To locate the strain along [010] under uniaxial stress giving a density of 8.15 g/cm³ (within 0.01 g/cm³) for RuAs2 (Pnnm), a series of r2SCAN calculations was run in the unnamed plane-wave code. The grid of settings comprised -1.5, -0.75, 0, +0.75 and +1.5 % only.

The first run, at +0.75 %, gave 8.20 g/cm³. The run so far had given a value that was too high. The next setting, +1.5 %, was taken on the side indicated because stretching a crystal usually lowers its density. It yielded 8.16 g/cm³. With this result inside the tolerance, the search ended.